## Tuning the maximum zone-centre phonon frequency without LO shift of SiO2 (P6_422) by biaxial strain in the (0001) plane

Problem: for SiO2 (P6_422), which biaxial strain in the (0001) plane brings the maximum zone-centre phonon frequency without LO shift to 1127.98 cm⁻¹ within 3.00 cm⁻¹? Each trial is a PBE calculation in Quantum ESPRESSO. We may compute the crystal at 0, +1.5, +3 and +4.5 % and at no other setting.

At 0 %, the first run gives 1162.88 cm⁻¹.
Since the first run sat at the end of the range and came out too high, the search can move in one direction only. Step: +3 %, giving 1128.04 cm⁻¹.
This lies within the tolerance, so the search ends after two runs.